This report covers a search for the biaxial strain in the (11-20) plane that gives SiO2 (P6_222) a volume per atom of 13.602 Å³ within 0.040 Å³, based on Vashishta calculations in LAMMPS. No settings other than -2, -1, 0, +1 and +2 % can be run.

The initial calculation is made at -1 % and returns 13.152 Å³. Status: the value is too low. It is known that stretching a crystal usually gives it more volume. Setting 0 % lies on the side this indicates, and its result is 13.324 Å³. The last two runs, joined by a straight line, point to roughly +1.6 %. Run at +2 %: 13.676 Å³. Since the target falls between the values at 0 % and +2 %, +1 % is run next. Result: 13.495 Å³. The search stops here without a result inside the tolerance. The target, 13.602 Å³, falls between the values from the neighbouring settings +1 % and +2 %. Setting +2 % gives the closest value, 13.676 Å³. By linear interpolation, the target would be reached at about +1.6 %.